Finding a crystal of the right elastic constant C12 among crystals that contain hafnium

Using PET-OMat-S in UPET, we calculate the elastic constant C12 of 11 crystals that contain hafnium one at a time until one reaches 78.8 GPa, within 3.0 GPa. From earlier calculations, the formation energy of each candidate is already known, and the values are listed below.

| candidate | formation energy (eV/atom) |
|---|---|
| Zr2HfW3N6 (P-6) | -1.066 |
| Hf2Nb3N5 (P-6m2) | -1.271 |
| HfTiAg (I4mm) | -0.085 |
| ZrHfTi4N6 (P3m1) | -1.761 |
| Hf2SiC (R-3m) | -0.756 |
| HfTiSi (half-Heusler) | 0.458 |
| Hf3Al2W3C4 (P3m1) | -0.489 |
| ZrHf3Al4N8 (P-3m1) | -1.208 |
| HfTaVC3 (P-3m1) | -0.685 |
| Hf4Zn3 (P6/mmm) | -0.173 |
| Hf4NbC5 (I4/mmm) | -0.919 |

Earlier results for crystals that contain hafnium show that those with a higher formation energy mostly have a lower elastic constant C12, and we use this to guide the choice of the next candidate.

1. HfTaVC3 is calculated first, and its elastic constant C12 is 147.2 GPa.
2. That is too high, so the next candidate should have a higher formation energy: HfTiAg, with -0.085 eV/atom, which gives 43.0 GPa.
3. Taking the last two results as points on a straight line places the target at a formation energy near -0.291 eV/atom. With -0.173 eV/atom, Hf4Zn3 is the nearest remaining candidate. It gives 78.7 GPa.

For Hf4Zn3 we obtain 78.7 GPa, close enough to 78.8 GPa, so the search is complete after three runs.